We search for the share of Ta replaced by In that brings the volume per atom of Ta (bcc) to 21.068 Å³ ± 0.400 Å³, using PBEsol in GPAW 26.7.0. No settings other than 0, 37.5, 62.5, 75 and 100 % can be run.

A first calculation at 62.5 % returns 19.620 Å³.

The result falls short of the target. A run at 0 % shows which way to move, giving 17.726 Å³.

That step moved away from the target. On the other side, 75 % gives 21.188 Å³.

With the result this close to 21.068 Å³, within the tolerance, no further runs are needed. The search took three runs.

Exactly 21.068 Å³ would lie at about 74.0 %, interpolated between the runs.